At which biaxial strain in the (0001) plane does the strain normal to the plane of Al4TeSe2S (P3m1) reach 0.9 %, within 0.1 %? Calculations with PBE+D2 in Quantum ESPRESSO 7.5 answer this. We can compute the crystal only at -1.5, -0.75, +0.75 and +1.5 %.

Starting at -0.75 %, we get 0.5 %.

The value so far is too low. Since a crystal that is stretched in a plane usually gets thinner across it, the next run moves to -1.5 %, which gives 0.9 %. The value falls inside the tolerance around the target, which ends the search after two runs.